Finding the pressure that gives LaN (rock salt) the wanted volume per atom

We want to know at what pressure the volume per atom of LaN (rock salt) comes to 17.403 Å³, give or take 0.060 Å³. To find out, we run revTPSS in VASP 6.6.1. The available settings are 0, 3, 6 and 9 GPa. Nothing in between can be computed.

We start at 0 GPa and get 18.495 Å³. The result so far is too high. Since pressure lowers the volume per atom, the next run uses 3 GPa, which gives 18.086 Å³. Drawing a straight line through the last two results, the target lies near 8.0 GPa. The nearest available setting, 9 GPa, gives 17.381 Å³. That falls within the tolerance, so the search is finished.